The aim is to identify, among 14 crystals of two elements, a crystal whose mean nearest-neighbour distance is 2.824 Å within 0.030 Å. Candidates are calculated sequentially with LDA, using CP2K. For each candidate, the mean atomic mass is known in advance. The values are as follows.

| candidate | structure | mean atomic mass (u) |
|---|---|---|
| InN | rock salt | 64.4 |
| GeSn | zinc blende | 95.7 |
| TiC | rock salt | 29.9 |
| SnTe2 | P6_3mc | 124.6 |
| GeSe2 | CdI2 type | 76.9 |
| GaSe | P6_3mc | 74.3 |
| YP2 | P6/mmm | 50.3 |
| CoO | rock salt | 37.5 |
| YSi2 | P6/mmm | 48.4 |
| Ge5Sn | P2_1 | 80.3 |
| VO2 | P4_2/mnm | 27.6 |
| SnS | zinc blende | 75.4 |
| CrTe | NiAs type | 89.8 |
| NiP2 | C2/c | 40.2 |

Earlier results for crystals of two elements show that those with a higher mean atomic mass mostly have a larger mean nearest-neighbour distance. This guides the choice of candidates.

The search begins with Ge5Sn, which gives 2.476 Å.

With the value too low, the next choice is SnTe2, whose mean atomic mass of 124.6 u is higher. The calculation gives 2.967 Å.

With the value too high, the next choice is GeSn, whose mean atomic mass of 95.7 u is lower. The calculation gives 2.606 Å.

The search concludes with no crystal identified. By the guiding rule and the values obtained in three runs, the mean atomic mass of the wanted crystal should lie between 95.7 u and 124.6 u. Among the candidates not yet tried, none has a mean atomic mass in that range. Of the results, SnTe2 came closest, at 2.967 Å.